## Controlling the minimum direct gap of Si3N4 (P31c) by strain along [11-20] under uniaxial stress

Calculations with PBE in Quantum ESPRESSO serve to find the strain along [11-20] under uniaxial stress that brings the minimum direct gap of Si3N4 (P31c) to 4.463 eV, to within 0.010 eV. Calculations are available only at 0, +0.8, +1.6 and +2.4 %, so the answer must be chosen from these settings.

A first calculation at 0 % yields 4.693 eV. A value above the target at the extreme first setting leaves only the settings on one side. Of these, +1.6 % comes next and yields 4.543 eV. A straight line through the last two runs reaches the target near +2.45 %. The nearest available setting, +2.4 %, gives 4.464 eV. The result is within the tolerance, which ends the search after three runs.